We seek the strain along [110] under uniaxial stress at which ZrCu (CsCl type) has a uniaxial stress of −1.641 GPa (tolerance 0.200 GPa). The uniaxial stress is calculated with EAM, using LAMMPS 22 Jul 2025. Calculations can only be run at the following settings: -1, -0.5, +0.5 and +1 %.

Run 1 at +0.5 %: 0.812 GPa. So far the result is too high, and more stretching needs more tensile stress. This points to −1 %, where we obtain −1.726 GPa.

This is within the tolerance of the target, so the search ends here. Interpolation between the runs puts the exact value of −1.641 GPa at about −0.950 %.